**The biaxial strain in the (0001) plane at which Co2Cu2Ag (R-3m) attains a given volume per atom**

To determine the biaxial strain in the (0001) plane at which Co2Cu2Ag (R-3m) attains a volume per atom of 13.11 Å³, within 0.03 Å³, a series of EAM calculations was carried out in LAMMPS. Calculations are available only at -1.2, 0, +1.2 and +2.4 %, so the search is confined to these settings.

The value obtained at 0 %, the starting point, is 12.92 Å³.

Because stretching a crystal usually gives it more volume, a result that is too low points to the side of the range where +2.4 % lies, and the run at that setting gave 13.30 Å³.

From the last two runs, a linear estimate puts the target at roughly +1.2 %. The closest setting that can be used is +1.2 %, where the value is 13.12 Å³.

This is close enough to the target of 13.11 Å³, and the search ended after three runs.

The runs described above are listed in the following table in the order in which they were carried out.

\begin{tabular}{lr}
\hline
strain (\%) & volume per atom (Å³) \\
\hline
0 & 12.92 \\
2.4 & 13.30 \\
1.2 & 13.12 \\
\hline
\end{tabular}